This memo reports a search among 14 crystals that contain strontium for one with an elastic constant C11 of 64 GPa, to within 10 GPa. Candidates are calculated one after another with MACE-MPA-0 using MACE 0.3.16.

Below are the candidates with their formation energy, obtained in earlier calculations.

```
candidate           formation energy (eV/atom)
Sr3Ti2SnO9 (P-3m1)                       -2.98
SrCdSnH2 (P3m1)                          -0.32
BaSrPb2O6 (Fm-3m)                        -1.80
K5Sr2Sb3 (I4/mmm)                        -0.60
Sr2GePbO6 (P4/mmm)                       -2.02
SrCaCd2O4 (P4/mmm)                       -1.86
SrGeN2 (P4/nmm)                          -0.42
SrGe2PbO6 (P4/mmm)                       -1.89
Sr2MgReO6 (Fm-3m)                        -2.61
SrB6 (Pm-3m)                             -0.47
SrHf2SnO6 (P4/mmm)                       -3.05
Sr3NbAlO7 (I4mm)                         -3.02
NaSr2ClO6 (Fm-3m)                        -1.21
SrGa3 (Cu3Au type)                       -0.22
```

Among crystals that contain strontium, a higher formation energy has mostly gone with a lower elastic constant C11 in earlier results, and the search uses this as a guide. First up is SrGeN2, at 136 GPa. The value is above target. A higher formation energy should help, so SrGa3 (formation energy -0.22 eV/atom) was run next and gives 59 GPa. The crystal meets the requirement, so no further candidates are checked. Total: two runs.